How I found the biaxial strain in the (100) plane for a chosen strain normal to the plane in PtSnS4 (P2/m)

Here the goal is a strain normal to the plane of -2.89 % for PtSnS4 (P2/m), to within 0.30 %, by adjusting the biaxial strain in the (100) plane. I did the calculations with PBE+D3(BJ) in VASP. Keep in mind that I can only compute at -2, -1, +1 and +2 %.

I started at -2 % and got 2.95 %. At this point the value is too high. Since a crystal that is stretched in a plane usually gets thinner across it, I moved to -1 %, which gave 1.48 %. A linear estimate from the last two runs gives roughly +2.0 %, so the next run was at +2 %, the closest I can do, with -3.10 %. Since this is within the tolerance, I ended the search here.